# Screening crystals of space group F-43m that contain oxygen by density

The target is a density of 8.49 g/cm³ with a tolerance of 0.10 g/cm³, among 12 crystals of space group F-43m that contain oxygen. Calculations use r2SCAN in VASP, one candidate at a time. The mean atomic mass of each candidate is known in advance and given below.

\begin{tabular}{lr}
\hline
candidate & mean atomic mass (u) \\
\hline
KSrNbBiO6 & 52.5 \\
BaSrHfPbO6 & 70.7 \\
SrCaZrTiO6 & 36.3 \\
BaSrZrVO6 & 46.3 \\
SrMgZrVO6 & 35.0 \\
KBaHfNbO6 & 54.4 \\
SrNbTlWO6 & 66.5 \\
KNbCdWO6 & 52.4 \\
ZrSiO4 & 30.6 \\
KBaZrNbO6 & 45.7 \\
BaSnSO6 & 42.7 \\
KBaTiNbO6 & 41.3 \\
\hline
\end{tabular}

Among crystals of space group F-43m that contain oxygen, a higher mean atomic mass has mostly gone with a higher density in earlier results, and the search uses this.

We begin with KBaTiNbO6. Its density comes out as 5.37 g/cm³. The last result is below the target, so SrNbTlWO6 follows, whose mean atomic mass of 66.5 u is higher. It yields 8.51 g/cm³. This crystal is the match, and the search concludes.